Search over strain along [110] under uniaxial stress for LiAl (Fd-3m). Target volume per atom: 16.09 Å³ within 0.02 Å³. Each run is a PET-OMat-S calculation in UPET. Calculations can be done for -2, -1, 0, +1 and +2 % and for no other settings.

Run 1, at 0 %: 15.92 Å³.

The result is too low. From physics, stretching a crystal usually gives it more volume. That points to +2 % as the next setting. +2 % gives 16.09 Å³.

This lies within the tolerance. The search ends.